We now ask at which biaxial strain in the (001) plane the minimum direct gap of Zr3HfO8 (Amm2) reaches 4.84 eV, to within 0.01 eV, and we answer this with calculations using r2SCAN in VASP 6.6.1. We should keep in mind that runs are possible only at -3, -2, -1 and 0 %.

The first run, at 0 %, gives 4.78 eV. The first run was made at one end of the range of settings, and its value came out too low. Only settings on one side of it are left to try, so we turn next to -2 %, which gives 4.91 eV. By a linear estimate from the last two runs, the target should lie at about -0.9 %. The run at -1 %, the nearest setting available, gives 4.84 eV. Since this is within the tolerance of the target, the search ends at this point.